## CsTlF3 (Fm-3m): dependence of the density on biaxial strain in the (110) plane

Target: a density of 5.639 g/cm³ (tolerance 0.008 g/cm³) for CsTlF3 (Fm-3m), adjusted through the biaxial strain in the (110) plane. Method: PBE, VASP. Calculations are available only at -1.6, -0.8, 0, +0.8 and +1.6 %.

The search starts at 0 %, with a result of 5.664 g/cm³.

The value obtained so far is too high, and stretching a crystal usually lowers its density. The search therefore moved to +0.8 %, where the result is 5.622 g/cm³. The search ends without a setting within the tolerance. The target of 5.639 g/cm³ falls between the results at 0 % and +0.8 %, which are neighbours. Of these, +0.8 % comes closest with 5.622 g/cm³. A linear estimate puts the target at about +0.48 %.